# Screening of crystals that contain tellurium for a given mean nearest-neighbour distance

Which of 12 crystals that contain tellurium reaches a mean nearest-neighbour distance of 2.80 Å, within 0.05 Å? We answer by computing candidates in turn with rev-vdW-DF2 in VASP 6.6.1. The following table gives the known mean atomic mass for all candidates.

```
candidate,structure,mean atomic mass (u)
Hg4TeSO8,P2,77.86
FeCoTe2,P-4m2,92.49
Mo4TeSe3S4,Pm,73.05
ZrMoTe4,P2/m,116.26
Bi5SbTe9,Cm,154.34
GeSb4Te7,P-3m1,121.07
CdCu2GeTe4,I-42m,102.82
Ti4TeSe4S3,P3m1,60.93
CrTeO6,Amm2,34.45
Sb4Te5Se,P2/m,120.40
ReSnTe2S2,Pmn2_1,104.04
TiSnTe2Se2,P3m1,96.62
```

Previous results on crystals that contain tellurium indicate that the mean nearest-neighbour distance is mostly larger where the mean atomic mass is higher. The search relies on this trend. Ti4TeSe4S3 is calculated first. The result is 2.52 Å. The result is too low. We therefore pick a crystal with a higher mean atomic mass: Hg4TeSO8, at 77.86 u. It gives 1.83 Å. Hg4TeSO8 does not follow the trend. Its result moves away from the target, so the mean atomic mass is not the sole guide. The search goes on. Since the value is below the target, we try Bi5SbTe9, with a higher mean atomic mass of 154.34 u. This gives 3.10 Å. The value lies above the target, so we move to a lower mean atomic mass. GeSb4Te7 has 121.07 u and gives 3.03 Å. The result is too high. We therefore pick a crystal with a lower mean atomic mass: ReSnTe2S2, at 104.04 u. It gives 2.54 Å. We draw a straight line through the last two results. It places the target near a mean atomic mass of 113.08 u. The nearest remaining candidate, ZrMoTe4 at 116.26 u, gives 2.80 Å. It matches 2.80 Å within the tolerance. The search ends after six runs.